### Selecting from crystals of space group Cm by target minimum direct gap

One candidate at a time, the minimum direct gap of 12 crystals of space group Cm is calculated with PBEsol in VASP until one comes to 1.90 eV within 0.10 eV.

The table gives the known mean atomic mass for every candidate.

| candidate | mean atomic mass (u) |
|---|---|
| Al5GaAs2P4 | 39.86 |
| ZrTiPb2Se6 | 102.73 |
| Zn4HgSe2S3 | 71.62 |
| Al5In2Sb5P2 | 73.95 |
| NaLuC4 | 41.00 |
| Ge2Bi2S5 | 80.39 |
| Ta2NbSbO10 | 52.61 |
| Sn2Pb8Te5Se5 | 146.39 |
| KAgCl2 | 54.47 |
| ScAl4Ga3N8 | 29.63 |
| Al2GaSbP2 | 51.23 |
| MgVSbO6 | 32.56 |

For crystals of space group Cm, earlier data link a higher mean atomic mass to a smaller minimum direct gap in most cases, and this steers the selection.

1. The first candidate is Zn4HgSe2S3, with a minimum direct gap of 0.18 eV.
2. That is too low. The next candidate has a lower mean atomic mass: ScAl4Ga3N8 (29.63 u), which gives 3.07 eV.
3. A linear estimate from the last two results places the target near a mean atomic mass of 46.63 u. The closest remaining candidate is Al2GaSbP2, at 51.23 u, which gives 0.70 eV.
4. A straight line through the last two results puts the target at a mean atomic mass of about 40.29 u. Of those left, Al5GaAs2P4 comes nearest (39.86 u) and gives 1.47 eV.
5. Drawing a straight line through the last two points gives a mean atomic mass of roughly 33.51 u. Nearest among the rest is MgVSbO6 (32.56 u), yielding 1.88 eV.

The result is close enough to the target, and the search among crystals stops here.